Using VASP 6.6.1 with PBEsol, we calculate the formation energy of 9 crystals that contain aluminium one by one until one comes to −1.11 eV/atom, within 0.10 eV/atom. Known values of the mean nearest-neighbour distance, from earlier calculations, are as follows:

\begin{tabular}{lr}
\hline
candidate & mean nearest-neighbour distance (Å) \\
\hline
Y2AlInO6 (R3) & 2.009 \\
ThAl8Pd4 (I4/mmm) & 2.662 \\
AlIn3O6 (Pm) & 2.022 \\
LuAl3O6 (R3) & 1.898 \\
MgZn2Al2Si3N8 (Pm) & 1.809 \\
AlGa2InSb3P (Pm) & 2.539 \\
AlIn5Sb6 (P-4m2) & 2.790 \\
Sc4AlGa2InN8 (P2/m) & 2.128 \\
Al2Co6C (P4/mmm) & 2.115 \\
\hline
\end{tabular}

Candidates are chosen using a trend seen in earlier results for crystals that contain aluminium. Those with a larger mean nearest-neighbour distance mostly show a higher formation energy. We begin with AlGa2InSb3P, which gives −0.11 eV/atom. To bring the value down, the next candidate has a smaller mean nearest-neighbour distance. This is Sc4AlGa2InN8 at 2.128 Å, giving −1.14 eV/atom. The result is close enough to −1.11 eV/atom, and this crystal completes the search.